Which biaxial strain in the (001) plane gives SiGe7 (C2/m) a volume per atom of 22.709 Å³, within 0.020 Å³, is determined here by calculations with PET-OMAD-S in UPET. Runs could be performed at -0.5, 0, +0.5 and +1 % and at no other settings.

The search begins at 0 %, which gives 22.374 Å³. Here the value was too low, and stretching a crystal usually gives it more volume. The next setting chosen on that basis was +1 %, giving 22.703 Å³. The result falls within the tolerance, which concluded the search.